## Which of the crystals of three elements has the target bulk modulus?

Using PET-OMat-S+D3(BJ) in UPET, we go through 13 crystals of three elements one by one, looking for a bulk modulus of 44.1 GPa within 6.0 GPa.

The table below lists the volume per atom for each candidate, taken from earlier calculations.

```
candidate     structure  volume per atom (Å³)
ZnHg2S3           I-4m2                  23.6
WMo3S8             Imm2                  17.5
YSc4N5             C2/m                  11.9
InBi3S6            R-3m                  24.6
Sc3In2N5           R-3m                  11.8
InHO2              Pa-3                   9.6
VInC2            P6_3mc                  13.8
ZrPI               P3m1                  26.7
ZnHgSe2              Cm                  25.9
CdZnS2             P3m1                  22.2
TaIrS4           Pmn2_1                  18.6
TaNbP2               C2                  15.5
LiZnP      half-Heusler                  15.0
```

Earlier results for crystals of three elements show that those with a larger volume per atom mostly have a lower bulk modulus, which helps choose where to look next.

Our first calculation is for Sc3In2N5 and gives 186.9 GPa. The result is too high, so the next volume per atom should be larger. InBi3S6 has 24.6 Å³. It gives 36.1 GPa. From a straight line through the last two results, the target lies at a volume per atom of about 23.9 Å³. The best match left is ZnHg2S3, with 23.6 Å³, and it gives 61.3 GPa. The search stops here without a match. Going by the results so far and the rule that guided the search, the crystal we are after should have a volume per atom between 23.6 Å³ and 24.6 Å³, but none of the candidates not yet tried falls in that range. The closest result came from InBi3S6, at 36.1 GPa. This took three runs in total.